**Searching over the pressure for a wanted density in Li2S (antifluorite)**

The question is at what pressure the density of Li2S (antifluorite) equals 1.649 g/cm³, give or take 0.010 g/cm³. Each run is a PBE+D2 calculation in ABINIT 10.8.3. Keep in mind that runs are restricted to 0, 1.5, 3 and 6 GPa.

At 1.5 GPa, the result is 1.701 g/cm³.

The value so far is too high. Since pressure raises the density, the next setting to try is 0 GPa. It gives 1.646 g/cm³. That is within the tolerance, so the search stops here.